There are 10 candidates, all crystals of two elements. The goal is a density of 2.0 g/cm³, with a tolerance of 0.3 g/cm³. Calculations use PBE in VASP, one crystal at a time.

Each candidate's mean atomic mass is listed below. No calculation is needed for it.

| candidate | structure | mean atomic mass (u) |
|---|---|---|
| PdGe2 | P6/mmm | 84 |
| Zr3H2 | P-3m1 | 55 |
| Zr3H2 | P6mm | 55 |
| Ga2Tl | P6_3/mmc | 115 |
| Ca3B | P6_3/mmc | 33 |
| SnCl3 | Cu3Au type | 56 |
| W3Mo2 | R-3m | 149 |
| CaH3 | P4/mbm | 11 |
| Ca7Ge | Fm-3m | 44 |
| GeSn4 | I4/m | 109 |

Among crystals of two elements, a higher mean atomic mass mostly goes with a higher density. Earlier results show this. The choice of candidate follows it. Candidate one is GeSn4. Result: 6.9 g/cm³. The result is too high. Next is SnCl3, with a lower mean atomic mass (56 u). It gives 4.0 g/cm³. Linear estimate for the mean atomic mass: about 19 u. Nearest remaining candidate: CaH3, at 11 u. Result: 1.1 g/cm³. By a linear estimate, the target lies near a mean atomic mass of 25 u. The next candidate is Ca3B (33 u), the closest left. It gives 1.6 g/cm³. This undershoots. The search turns to Ca7Ge, whose mean atomic mass is higher at 44 u. The result is 2.0 g/cm³. This is the crystal sought. The search ends after five runs.